The target was a minimum optical phonon frequency of 44.0 cm⁻¹ for AgI (P4/nmm), within 2.0 cm⁻¹, reached by varying the biaxial strain in the (001) plane. The calculations used PBE+D3(BJ) in VASP. Runs were possible only at -1.5, 0, +1.5 and +3 %.

The search started at 0 %, which gave 37.3 cm⁻¹.
Since the result was too low and the direction was not yet known, a run at +3 % was added. It returned 13.7 cm⁻¹.
A straight line through the two latest runs gave about -0.9 % for the target, so the next run was at -1.5 %, the closest available. It gave 44.2 cm⁻¹.
The tolerance was met at this point, and the search for 44.0 cm⁻¹ was complete.